### Finding a crystal with a given maximum zone-centre phonon frequency without LO shift among crystals of space group P-4m2

The question here is which of 11 crystals of space group P-4m2 has a maximum zone-centre phonon frequency without LO shift of 338 cm⁻¹, to within 20 cm⁻¹. We calculate the maximum zone-centre phonon frequency without LO shift for one candidate at a time with PET-MAD-S 1.6 in UPET 0.3.1. From previous calculations, the volume per atom of each candidate is as follows.

```
candidate    volume per atom (Å³)
Ca2CdSe2F2                 20.049
Ba2CdSe2F2                 25.098
Sc3AgAs2Te2                28.571
Ga2SbP                     24.323
Hg2SeS                     27.929
LuVN2F2                    11.404
B2SbAs                     15.818
GaSbAs2                    27.981
Sr2CdSe2F2                 22.389
HgCdTe2                    35.349
ZrTiO4                     10.615
```

Among crystals of space group P-4m2, a larger volume per atom has mostly gone with a lower maximum zone-centre phonon frequency without LO shift in earlier results. We use this to choose the next candidate.

The search begins with Sc3AgAs2Te2, giving 283 cm⁻¹.

Since the value is too low, a crystal with a smaller volume per atom comes next. That is Hg2SeS, at 27.929 Å³, and it yields 217 cm⁻¹.

Against the rule of thumb, Hg2SeS ends up further from the target. The volume per atom is therefore only part of the picture, and the search continues. Since the value is too low, a crystal with a smaller volume per atom comes next. That is Sr2CdSe2F2, at 22.389 Å³, and it yields 312 cm⁻¹.

The linear estimate from the last two results is a volume per atom of about 20.873 Å³. The closest remaining candidate is Ca2CdSe2F2, at 20.049 Å³, which gives 339 cm⁻¹.

This is the crystal we were looking for, so the search ends here.